# Screening crystals that contain tungsten by density of states near the Fermi level

The aim was to find which of 8 crystals that contain tungsten had a density of states near the Fermi level of 0.41 states/eV per atom, within 0.01 states/eV per atom. The density of states near the Fermi level was calculated for one candidate at a time with rSCAN in VASP 6.6.1. The calculations used structures relaxed beforehand with PBE+D3(BJ). Known values of the mean atomic mass for the candidates were as follows.

```
candidate	structure	mean atomic mass (u)
ReWSe3S	P3m1	106.5
ReWSe2S2	P3m1	98.7
WMoS2O2	P-6m2	62.7
TaWSe2S2	P3m1	97.8
WS2	CdI2 type	82.7
ReWSeS3	P3m1	90.9
ReWS4	Pm	83.0
TaWSeS3	P3m1	90.0
```

For crystals that contain tungsten, earlier results indicated that the density of states near the Fermi level was mostly higher when the mean atomic mass was higher. Candidates were picked on that basis.

Candidate 1, WS2, gave a density of states near the Fermi level of 0.35 states/eV per atom. Too low. A higher mean atomic mass was sought, and ReWSeS3, at 90.9 u, gave 0.36 states/eV per atom. The result lay below the target. The next candidate, ReWSe2S2, had a higher mean atomic mass (98.7 u) and gave 0.49 states/eV per atom. The last two results, joined by a straight line, pointed to a mean atomic mass of about 93.9 u. Among the remaining crystals, TaWSe2S2 was closest at 97.8 u, giving 0.41 states/eV per atom. It matched 0.41 states/eV per atom within the tolerance, which identified it as the crystal looked for. The search took four runs.